Using PBE in SIESTA, I calculate the Fermi velocity of one candidate at a time until one of 13 crystals of space group P-6m2 reaches 3.05 ×10⁵ m/s, within 0.10 ×10⁵ m/s. The mean atomic mass of each candidate is already known and is listed below.

| candidate | mean atomic mass (u) |
|---|---|
| CoBC | 27.25 |
| PtRu3 | 124.57 |
| VMoN2 | 43.73 |
| NbCrC2 | 42.23 |
| VRuN2 | 45.01 |
| TiNbN2 | 42.20 |
| TiNbSi2 | 49.24 |
| Pd2BiSb | 135.90 |
| CuPd2Sn | 98.77 |
| TaVC2 | 63.98 |
| CoCu3 | 62.39 |
| RhRu3 | 101.53 |
| Ir3Mo | 168.15 |

Earlier results for crystals of space group P-6m2 show that those with a higher mean atomic mass mostly have a higher Fermi velocity. I use this to guide my choice.

The first candidate is CuPd2Sn. Its Fermi velocity comes out as 6.47 ×10⁵ m/s. Since the value is too high, I choose a crystal with a lower mean atomic mass, namely CoBC at 27.25 u. Its result is 1.87 ×10⁵ m/s. From the last two results, a straight line suggests a mean atomic mass near 45.60 u. I take VRuN2, the nearest of those left at 45.01 u, and obtain 3.09 ×10⁵ m/s. This candidate is the one I wanted, found after three runs.